# Which biaxial strain in the (11-20) plane gives Cr2FeCoO6 (R3) the wanted volume per atom

To find the biaxial strain in the (11-20) plane at which Cr2FeCoO6 (R3) has a volume per atom of 9.27 Å³ (within 0.01 Å³), I ran PBEsol calculations in the unnamed code. Calculations can only be done at -1, -0.5, 0, +0.5 and +1 %.

The first run, at 0 %, gives 9.32 Å³. So far the value is too high. The next setting follows from the fact that stretching a crystal usually gives it more volume, which points to −0.5 %. Its result is 9.27 Å³. The value is acceptably close to 9.27 Å³, so no further runs are needed.